The target is a transverse strain of 0.217 % for Si5GeSn2 (P3m1), within 0.020 %. The setting to vary is strain along [11-20] under uniaxial stress. Each run uses PBE in GPAW 26.7.0. The settings at which a calculation may be performed are restricted to -1, -0.5, +0.5 and +1 %.

The search begins at +1 %. There the value is -0.216 %. So far the result was too low. It is known that a crystal that is stretched in one direction usually shrinks across it. That pointed to +0.5 % as the next setting. The run gave -0.103 %. A linear estimate puts the target near -0.92 %. The nearest setting available is -1 %. There the result is 0.225 %. The target is met within the tolerance. That ends the search after three runs.